At which pressure does the lattice thermal conductivity at 300 K of LiAlO2 (R-3m) come to 27.29 W/(m K)? The answer is found by calculations with PET-MAD-S 1.6 in UPET. A deviation of up to 0.40 W/(m K) is accepted. Only the settings 0, 1.5, 3 and 4.5 GPa are available for runs.

The first run is at 0 GPa. It gives 24.82 W/(m K). With 1.5 GPa, the second run gives 27.04 W/(m K). It is chosen because the first run, made at the end of the range, gave a value that is too low. Only one side of the range was left to search. The target of 27.29 W/(m K) is reached within the tolerance. The search stops after two runs.